Searching crystals that contain boron for a chosen mean nearest-neighbour distance

Here the question is which of 13 crystals that contain boron reaches a mean nearest-neighbour distance of 1.5901 Å, within 0.0300 Å. We answer it by calculating one candidate after another with vdW-DF-cx in SIESTA. For every candidate, the mean atomic mass is available beforehand and appears in the table below.

| candidate | mean atomic mass (u) |
|---|---|
| AlGa3B2N6 (Amm2) | 28.5 |
| ScBO3 (R-3c) | 20.8 |
| InB2N3 (Fmm2) | 29.7 |
| FeB3N4 (P-6m2) | 18.0 |
| BN (zinc blende) | 12.4 |
| AlBN2 (P-6m2) | 16.5 |
| In4B2Sb2AsP3 (Cm) | 74.4 |
| InB3N4 (P-43m) | 25.4 |
| InBN2 (P-6m2) | 38.4 |
| AlBSbN (Cm) | 43.4 |
| TiBN2Cl (I-4m2) | 24.4 |
| AlIn2BSb4 (P-4m2) | 94.3 |
| HfBN2Cl (I-4m2) | 50.6 |

The search draws on a trend among crystals that contain boron: in earlier results, those with a higher mean atomic mass mostly show a larger mean nearest-neighbour distance.

For the first candidate, In4B2Sb2AsP3, the calculation gives 2.3862 Å. That is too high, so the next candidate has a lower mean atomic mass: AlBN2, at 16.5 u. It gives 1.6650 Å. Since the value is too high, the search moves to BN, whose mean atomic mass is lower at 12.4 u. Its result is 1.5713 Å. With this result, the search has found the crystal it looks for.